Calculations at the PBE0@PBE level with GPAW 26.7.0 were used to find the thickness of a film with (110) faces for which the band gap of CdSe (zinc blende) equals 2.48 eV to within 0.05 eV. All calculations were performed on geometries previously relaxed with PBEsol. Runs can be performed only at the settings 4.3, 8.6, 12.9 and 17.2 Å, and no intermediate values are accessible.

The first calculation, performed at 8.6 Å, yielded 2.90 eV. The first result is above the target, so a second point at 17.2 Å was calculated to find the direction of change. A value of 2.50 eV was obtained. With this value, the target is reproduced within the tolerance, and the search was terminated.